Which of 10 crystals of four elements has an effective hole mass of 2.6 mₑ, within 0.1 mₑ? I calculate the effective hole mass with PBE in VASP, one candidate at a time.

The minimum direct gap of each candidate is known from earlier calculations and is listed below.

```
candidate    structure  minimum direct gap (eV)
Sr2PtSO6          I4/m                      1.7
HfZnTl2S4         C2/m                      1.4
Cd4Pb2TeS5        P3m1                      1.1
Ga2InAsP2         Imm2                      0.5
Mg3ZnTe3Se         R3m                      1.7
ZnCd3Te2Se2         Cm                      0.4
NaLaW2O8           I-4                      4.1
Zn2In2CdO6         R3m                      0.4
Li2TiMoO6           R3                      2.8
CeIn2PbO6          R32                      0.7
```

Earlier results for crystals of four elements show that those with a larger minimum direct gap mostly have a larger effective hole mass. I use this to choose the next candidate.

My first run is for Cd4Pb2TeS5, and the result is 1.2 mₑ. Too low, so I move to a larger minimum direct gap and pick Li2TiMoO6 (2.8 eV). The result is 2.1 mₑ. The straight line through the last two results crosses the target at a minimum direct gap near 3.7 eV. The nearest candidate still open is NaLaW2O8, with 4.1 eV, and its result is 2.6 mₑ. The result lies within the tolerance, so this crystal is the one sought.